Crystals that contain scandium: search for a given minimum direct gap

Among 15 crystals that contain scandium, we looked for a minimum direct gap of 2.575 eV to within 0.200 eV, calculating one candidate at a time with HSE06 in the unnamed code. The crystal structures had been relaxed with r2SCAN before these calculations. The mean atomic mass was already known for every candidate and is listed below.

| candidate | structure | mean atomic mass (u) |
|---|---|---|
| ScPb2SbO6 | P4/mmm | 67.7 |
| Sc2Si2O7 | C2/m | 23.5 |
| Sc2InN3 | Immm | 41.1 |
| ScInW2O8 | P-3m1 | 54.6 |
| Sc2SiGeO7 | Cm | 27.5 |
| ScAlInN3 | P3m1 | 38.1 |
| LaScSe3 | Pnma | 84.2 |
| ScBN2 | R3m | 20.9 |
| Y2ScAg3O6 | C2/m | 53.5 |
| ScAlO3 | P4/mbm | 24.0 |
| Y3Sc4N7 | C2/m | 38.9 |
| Sc2O3 | R-3c | 27.6 |
| Sc2AlGaO6 | Cm | 28.3 |
| ScVO4 | I4_1/amd | 26.6 |
| ScBiO3 | I4/mcm | 60.4 |

For crystals that contain scandium, earlier results indicated that the minimum direct gap is mostly smaller where the mean atomic mass is higher. The choice was guided by this. The search began with Y3Sc4N7. Its minimum direct gap was 1.668 eV. This was too low, so a crystal with a lower mean atomic mass came next: Sc2AlGaO6, whose mean atomic mass is 28.3 u. It gave 4.663 eV. The last two results, on a straight line, pointed to a mean atomic mass of about 35.7 u. Among those left, ScAlInN3 (38.1 u) was nearest. Its result was 2.966 eV. The search was closed after three runs without finding a suitable crystal. To reach 2.575 eV, the mean atomic mass would have had to lie between 38.1 u and 38.9 u, going by the rule and the results obtained. The untried candidates all fell outside this range. The closest value recorded was 2.966 eV, for ScAlInN3.